**Finding the crystal among crystals that contain oxygen with the wanted bulk modulus**

This search goes through 12 crystals that contain oxygen looking for a bulk modulus of 211.2 GPa, within 6.0 GPa. We run SevenNet-l3i5+D3(BJ) in SevenNet on one candidate at a time.

We already have the volume per atom for all candidates from earlier work, as follows.

```
candidate     structure  volume per atom (Å³)
ScZnTlO4            R3m                13.445
Na2HfZnO4          C2/m                11.556
Mg4CdO5            Immm                10.241
Sc3SbO6              R3                12.448
Hf2SiSnO8            Pc                11.239
Ba3SrSn4O8           P1                19.210
LaTaPb2O6          C2/m                15.491
Cs2CdS2O6          R-3m                18.049
NaLiTa2O6        P4/mmm                12.373
Na2TaNbO6            R3                12.089
Rb2KTa3B2O12       Amm2                13.495
KAuO2            P2_1/c                16.150
```

Earlier results for crystals that contain oxygen show that those with a larger volume per atom mostly have a lower bulk modulus. We use this to guide the choice.

Our first calculation, for Rb2KTa3B2O12, gives 157.2 GPa. Since we fell short, the next candidate is Hf2SiSnO8, whose volume per atom is smaller at 11.239 Å³. It comes out at 207.1 GPa. That matches the target of 211.2 GPa, so this crystal is our answer and the search is done.